Screening sheets that contain antimony for a chosen interlayer binding energy

The search covers 9 sheets that contain antimony, looking for an interlayer binding energy of 0.34 J/m² within 0.01 J/m², and each candidate is calculated individually with PET-MAD-S 1.6+D3(BJ) in UPET 0.3.1.

Earlier calculations already give the layer spacing for every candidate, as listed here:

| candidate | form | layer spacing (Å) |
|---|---|---|
| ScSbTeSe2 | turned 180°, Te over Se | 10.4618 |
| BiSbTe3 | parallel, Te over Te | 11.5688 |
| SbAsTeSe2 | parallel, Se over Se | 10.4936 |
| ScSbTe3 | turned 180°, Te over Te | 11.1012 |
| Sb2TeSe2 | parallel, Se over Te | 10.8100 |
| GaSbSe2S | turned 180°, Se over Sb | 9.2105 |
| BiSbS3 | turned 180°, S over Bi | 9.2495 |
| BiSbTe2Se | turned 180°, Te over Se | 10.2992 |
| BiSbTeSe2 | parallel, Se over Sb | 10.0308 |

Earlier results for sheets that contain antimony show that those with a larger layer spacing mostly have a lower interlayer binding energy, which helps guide the choice of the next candidate.

The first candidate is ScSbTeSe2, and its interlayer binding energy comes out at 0.24 J/m². The value falls short, so the next choice is BiSbS3, whose layer spacing of 9.2495 Å is smaller. Its result is 0.34 J/m². BiSbS3 meets the target with 0.34 J/m², after two runs.